You want to know what pressure brings the change in volume per atom of Ni6Cu2PdSn3 (P-3m1) to −1.559 %, give or take 0.100 %. I find out with PBEsol in GPAW 26.7.0. I can run the calculations at 1.5, 3, 4.5 and 6 GPa and at no other settings.

At 4.5 GPa, the first run comes out at −2.365 %. Too low so far, and one point does not show which way to move. A second run at 1.5 GPa gives −0.831 %. The linear estimate from the last two runs puts the target at about 2.9 GPa. At 3 GPa, the closest setting I can use, the value is −1.623 %. It falls within the tolerance, which ends the search after three runs.

Here are all of those runs in one table, in the order I made them.

| pressure (GPa) | change in volume (%) |
|---|---|
| 4.5 | −2.365 |
| 1.5 | −0.831 |
| 3 | −1.623 |